Among 9 films that contain phosphorus, we looked for one with an ionisation energy of 5.97 eV, within 0.04 eV. The ionisation energy was calculated with r2SCAN+D3(BJ) in GPAW, candidate by candidate. A prior relaxation with PBE supplied the crystal structures. We started from earlier results. The table gives the band gap for each candidate.

| candidate | crystal structure | film | band gap (eV) |
|---|---|---|---|
| GaInAsP(11-20) | P3m1 | 4.1 Å | 2.16 |
| ZnGeP2(110) | I-42d | 3.9 Å | 1.52 |
| Na2InCuP2(001) | – | 7 Å, Na at the surface | 0.46 |
| Al2GaP2N(100) | I-4m2 | 7.3 Å | 1.26 |
| Ga4BiSbP2(11-20) | – | 8 Å, Bi at the surface | 1.20 |
| Ga3Sb2P(100) | I-4m2 | 4.2 Å | 0.84 |
| Al3AsP2(100) | Pmn2_1 | 9.9 Å | 1.29 |
| Al5Ga5As6P4(11-20) | – | 10 Å, P at the surface | 1.15 |
| B6P(0001) | R-3m | 7.9 Å | 1.47 |

For films that contain phosphorus, earlier data linked band gap and ionisation energy. A larger band gap mostly came with a higher ionisation energy. That guided which candidate we tried. We started with Al2GaP2N(100). It gave 5.20 eV. Too low. The next candidate needed a larger band gap. ZnGeP2(110) had 1.52 eV and gave 5.95 eV. This was the crystal we were looking for. The search stopped.